# Screening crystals of space group Cmcm for a target density

For 13 crystals of space group Cmcm, the density is computed candidate by candidate with LDA in CP2K 2026.2 until one reaches 3.673 g/cm³ within 0.100 g/cm³. For guidance, the already known mean atomic mass of the candidates is tabulated below.

```
candidate  mean atomic mass (u)
ScB2P3                    26.58
CrHSe2                    52.74
CaSn                      79.39
CaGe                      56.35
CuBiSCl2                  75.10
NiSnH3                    36.09
CaSO4                     22.69
ZrAl2O5                   28.15
CdSe                      95.69
ZrNi                      74.96
ZrSi                      59.65
NiHS2                     30.96
CoSnH3                    36.13
```

The selection is guided by earlier results for crystals of space group Cmcm: in these, mean atomic mass and density mostly increase together.

The first calculation, for ZrNi, yields 7.968 g/cm³. Since the result is too high, the next candidate has a lower mean atomic mass. CaSO4, with 22.69 u, gives 3.089 g/cm³. Linear estimate: mean atomic mass of about 28.95 u. Among the remaining candidates, ZrAl2O5 (28.15 u) is nearest and yields 4.318 g/cm³. Assuming a straight line through the last two results, the target lies at a mean atomic mass of about 25.28 u. ScB2P3 (26.58 u) is closest and yields 3.278 g/cm³. The search concludes with a negative result. From the values obtained and the guiding rule, the mean atomic mass of the sought crystal is bounded by 26.58 u and 28.15 u. No untried candidate falls between these bounds. The closest result, 3.278 g/cm³, was obtained for ScB2P3, after four runs in total.